Among 13 crystals that contain arsenic, we look for one whose band gap comes to 0.491 eV, allowing 0.070 eV either way. We calculate the band gap with GLLB-SC in GPAW, one crystal at a time. The crystal structures used here were relaxed beforehand with a different method, r2SCAN.

The following table gives the mean atomic mass of each candidate. These values are known before the search begins.

| candidate | structure | mean atomic mass (u) |
|---|---|---|
| CoAsS | P2_13 | 55.3 |
| CdAs2 | I4_122 | 87.4 |
| Ga3AlAs4 | P3m1 | 67.0 |
| Ga3As2P | Imm2 | 65.0 |
| B2AsP | Cm | 31.9 |
| GaAlAs2 | R3m | 61.6 |
| Ta2SbAsO8 | P1 | 57.2 |
| MgSiAs2 | I-42d | 50.6 |
| Ga6As5P | Cm | 68.7 |
| B3AsP2 | Cmc2_1 | 28.2 |
| AlInAs2 | I-42d | 72.9 |
| Al2In2AsP3 | Amm2 | 56.4 |
| Ga3InAs4 | I-42m | 78.0 |

Let us use what is already known about crystals that contain arsenic. For these crystals, earlier results show that a higher mean atomic mass mostly comes with a smaller band gap, and this helps us decide which candidate to try.

First we take Ga3As2P, for which the band gap is 1.569 eV.

Since the value exceeds the target, the next candidate should have a higher mean atomic mass. The calculation for CdAs2, whose mean atomic mass is 87.4 u, gives 0.517 eV.

This matches the target of 0.491 eV, so this crystal is the one we were looking for. The search took two runs.